The question is which of 10 crystals that contain molybdenum has an elastic constant C44 of 97 GPa, to within 4 GPa. Candidates are calculated one after the other with PET-OMAD-S in UPET.

The table below lists the formation energy for each candidate. These values come from earlier calculations.

```
candidate,structure,formation energy (eV/atom)
TiMoN2,P4/mmm,-1.1028
TaMo,P4/nmm,-0.1159
ZrMoN2,P4/mmm,-1.1039
HfMoN2,P4/mmm,-1.1071
Al2W3Mo3,R32,-0.1387
TaV4Mo,F-43m,-0.0614
AuIrMo6,Pm-3,0.0231
Mo2Si5C7,R3m,0.0004
VMoC,I-4m2,-0.2571
Mo2SiC,P-6m2,-0.2388
```

Earlier results for crystals that contain molybdenum show that the formation energy and the elastic constant C44 mostly move in opposite directions. This trend guides the choice of candidates.

The first candidate is TiMoN2. Its elastic constant C44 comes out as 77 GPa.

The value falls short of the target, so the search moves to a lower formation energy. The next candidate, HfMoN2, has -1.1071 eV/atom. It yields 95 GPa.

The target is met by HfMoN2, with 95 GPa. Altogether two runs were needed.